## Mean nearest-neighbour distance screening across crystals of three elements

Target: mean nearest-neighbour distance equal to 2.22 Å within 0.03 Å, among 12 crystals of three elements. Method rSCAN, code VASP, one candidate per run.

For guidance, the known mean atomic mass of every candidate is listed below.

```
candidate         structure  mean atomic mass (u)
Al5Ni2Cu                 Pm                 39.48
Zr2NbO6               P-3m1                 41.26
SrSnO3     cubic perovskite                 50.87
TiGeO4                 Cmmm                 30.75
TaMo2B6                R-3m                 48.63
NbCo2Rh              P4/mmm                 78.42
Sc3AuRh2              P-3m1                 89.61
Nb3CN2                 C2/m                 53.12
Al2NiAg             Heusler                 55.13
Ru4Si3Pb                 R3                 86.97
Ba2SbCl                R-3m                107.97
BiSbO4                 Cmcm                 65.79
```

Earlier results for crystals of three elements show that those with a higher mean atomic mass mostly have a larger mean nearest-neighbour distance. That guides the choice here. The calculated mean nearest-neighbour distance of NbCo2Rh, the first candidate, is 2.61 Å. Too high, so next a crystal with a lower mean atomic mass: Al2NiAg (55.13 u), which gives 2.62 Å. Al2NiAg goes the wrong way relative to the trend. Mean atomic mass alone does not decide the outcome. Since the value is too high, a lower mean atomic mass is needed. TiGeO4, with 30.75 u, gives 1.91 Å. From a straight-line estimate the target should lie at a mean atomic mass of about 41.39 u. Next is Zr2NbO6 (41.26 u), giving 2.17 Å. Too low, so next a crystal with a higher mean atomic mass: TaMo2B6 (48.63 u), which gives 1.95 Å. TaMo2B6 breaks the expected trend, which shows that mean atomic mass does not account for everything. Since the value is too low, a higher mean atomic mass is needed. Nb3CN2, with 53.12 u, gives 2.20 Å. This crystal meets the target within the tolerance. Total: six runs.